Among 11 crystals that contain nitrogen, we looked for one with a maximum zone-centre phonon frequency without LO shift of 552.8 cm⁻¹, allowing 40.0 cm⁻¹, and evaluated the candidates one by one with PBEsol in Quantum ESPRESSO.

Earlier calculations give the mean nearest-neighbour distance of each candidate, listed below.

```
candidate	structure	mean nearest-neighbour distance (Å)
InBPN	Pmc2_1	1.840
AlBN2	C2	1.557
Sc2AlInN4	I4/mmm	2.142
HfWCN	P4/mmm	2.179
Si4GePbN8	F-43m	1.903
Sc3AlN4	R-3m	2.174
CaN2	I4/mmm	1.610
Li9P2N	R-3m	2.183
ZrVN2	P-3m1	2.135
CuTeCN	R3m	1.569
MgGeN2	R3m	1.877
```

In earlier results for crystals that contain nitrogen, the maximum zone-centre phonon frequency without LO shift was mostly lower where the mean nearest-neighbour distance was larger. The search uses this as a guide. We started with MgGeN2, which gives 821.9 cm⁻¹. This is too high, so we turned to a crystal with a larger mean nearest-neighbour distance: ZrVN2, whose mean nearest-neighbour distance is 2.135 Å, gives 577.0 cm⁻¹. This is within the tolerance, so the crystal sought has been found after two runs.